Among 13 crystals that contain sulfur, find one with a minimum direct gap of 2.037 eV to within 0.040 eV. Each candidate needs its own HSE06@PBE calculation in GPAW 26.7.0. The structures were relaxed beforehand with PBE+D3(BJ).

For each candidate we already have the mean atomic mass:

\begin{tabular}{lr}
\hline
candidate & mean atomic mass (u) \\
\hline
HfSn2Se5S (Cm) & 94 \\
Mo2TeS3 (Pmn2\_1) & 69 \\
Zr2Se3S (P-3m1) & 75 \\
Zr2SeS3 (P3m1) & 60 \\
Hf2Se3S (P-3m1) & 104 \\
P4S3O3 (C2) & 27 \\
Sb2Te2S (R3m) & 106 \\
Sn3SeS5 (R3) & 66 \\
PtS2 (P6\_3mc) & 86 \\
SnS2 (P6\_3mc) & 61 \\
Ga4In4Se5S3 (P3m1) & 77 \\
ZrHfSe2S2 (P-3m1) & 82 \\
BaBiS2F (P4/nmm) & 86 \\
\hline
\end{tabular}

For crystals that contain sulfur, earlier results link mean atomic mass and minimum direct gap. Where the mean atomic mass is higher, the minimum direct gap is mostly smaller. That steers the search.

The first candidate is SnS2. Its minimum direct gap comes out at 2.193 eV. The result is above the target. We move to Sn3SeS5, with a higher mean atomic mass of 66 u. Its result is 2.059 eV. This crystal meets the target of 2.037 eV. The search is complete.